**Screening crystals of three elements for band gap**

To find which of 12 crystals of three elements has a band gap of 2.10 eV within 0.10 eV, candidates are calculated singly with BEEF-vdW in VASP. Structures used here come from an earlier relaxation with HSE06. For each candidate, the mean atomic mass is known in advance:

```
candidate         structure  mean atomic mass (u)
KNbO3      cubic perovskite                    36
AlCuO2             P6_3/mmc                    31
TiSi3O8                P3m1                    22
Ba3MoO6                C2/m                    60
VTlF8                  Amm2                    41
CaTiO3               I4/mcm                    27
BaMgF4               Cmc2_1                    40
SrZnO2                 Pnma                    46
KZnP               P6_3/mmc                    45
Si3GeC4                  Cm                    26
Sr3SiO                 Pnma                    61
Pb2TeSe                C2/m                   155
```

Earlier data on crystals of three elements show that the band gap is mostly smaller where the mean atomic mass is higher. This holds for crystals of three elements and directs the search.

The first candidate is Pb2TeSe, with a band gap of 0.65 eV.

Since the value is below the target, Sr3SiO is chosen for its lower mean atomic mass of 61 u. Its result is 0.38 eV.

The result for Sr3SiO moved away from the target, against the rule of thumb. So the mean atomic mass is not all that counts, and the search goes on. With the value too low, the next candidate is CaTiO3, with a lower mean atomic mass (27 u). It yields 2.37 eV.

A straight line through the last two points suggests a mean atomic mass of about 32 u, so AlCuO2, with 31 u, is next. It gives 2.09 eV.

This is the crystal sought. The search took four runs.